## Using biaxial strain in its plane to adjust the film height of ScGe2SbSe5 (single layer)

Our task is to find the biaxial strain in its plane that brings the film height of ScGe2SbSe5 (single layer) to 13.196 Å, within 0.030 Å. Each trial is a calculation with PET-OMAD-S, run in UPET 0.3.1. Not every setting can be computed. The runs are limited to -2, -1, 0, +1 and +2 %.

A first calculation at +2 % gives 12.732 Å. The opening run, at one extreme of the settings, fell short of the target. Because of this, only settings on one side are left. We try +1 % next and obtain 12.881 Å. The last two runs define a straight line. It meets the target at about -1.1 %, so we take the nearest setting, -1 %. The result is 13.178 Å. This is within the tolerance of the target, so the search ends after three runs.

All runs mentioned above are shown in the table below. Their order follows the order of the work.

| strain (%) | height (Å) |
|---|---|
| 2 | 12.732 |
| 1 | 12.881 |
| -1 | 13.178 |